## Control of the Debye temperature of Mn3CdGe2 (P6/mmm) by way of the share of Mn replaced by Re

The aim is to find the share of Mn replaced by Re at which Mn3CdGe2 (P6/mmm) has a Debye temperature of 275 K, to within 2 K. Each run uses MACE-MPA-0 in MACE 0.3.16. Calculations are available only at 33.3, 50, 83.3 and 100 %.

The search begins at 83.3 %, which gives 280 K.

This is too high, and one run does not show which direction to take. A second run at 33.3 % gives 321 K.

That step moved away from the target, so the search turns to 100 %, on the opposite side. The result is 269 K.

The search ends without a match. Settings 83.3 % and 100 % are neighbours, and their results bracket the target of 275 K. Neither is within the tolerance. The nearest result is 280 K, from 83.3 %. Linear interpolation places the target at about 91 %.